### Protocol: finding a chosen Debye temperature within a set of crystals with the Heusler structure

This experiment searches 11 crystals with the Heusler structure for a Debye temperature of 494 K, allowing 20 K either way. Each candidate is calculated separately with PBE, using VASP 6.6.1.

The table below summarises the mean nearest-neighbour distance for each candidate, taken from earlier calculations.

| candidate | mean nearest-neighbour distance (Å) |
|---|---|
| Li2LaCd | 3.1206 |
| MgFeCo2 | 2.5160 |
| LiMg2Ga | 2.8895 |
| CuRh2Sn | 2.6924 |
| MnCo2Si | 2.4362 |
| BaSrCd2 | 3.6131 |
| FeRu2Pb | 2.7336 |
| TiNbRu2 | 2.7086 |
| Ta2OsW | 2.7808 |
| Al2CoRu | 2.5414 |
| AlRu2Mo | 2.6478 |

In earlier results for crystals with the Heusler structure, those with a larger mean nearest-neighbour distance mostly had a lower Debye temperature. This trend is used to decide which candidate to try next.

1. FeRu2Pb is calculated first, and its Debye temperature is 317 K.
2. Because the last result falls short of the target, MnCo2Si is taken next for its smaller mean nearest-neighbour distance of 2.4362 Å. Its result is 569 K.
3. A linear estimate from the last two results places the target near a mean nearest-neighbour distance of 2.5247 Å. The closest remaining candidate is MgFeCo2, with 2.5160 Å, which yields 449 K.

The search is concluded at this step. Given the rule that guided it and the values obtained, the mean nearest-neighbour distance sought lies between 2.4362 Å and 2.5160 Å. Among the candidates that have not been tried, there is none in this range. For comparison, the closest result was that of MgFeCo2, at 449 K, after three runs in total.